Finding the strain along [0001] under uniaxial stress that gives Zn2SeS (P3m1) a chosen band gap

This section describes a search for the strain along [0001] under uniaxial stress that brings the band gap of Zn2SeS (P3m1) to 1.273 eV, within a tolerance of 0.006 eV. All runs used PBEsol in GPAW. Runs could be performed only at -1, -0.5, 0, +0.5 and +1 %.

A first run at 0 % gives 1.335 eV. The value is above the target. Since one run alone cannot tell us which way to go, we tried -1 % next and obtained 1.389 eV. A straight line through the last two runs reaches the target at about +1.15 %. The nearest available setting is +1 %, which gives 1.276 eV. That result lies within the tolerance, so the search stops after three runs.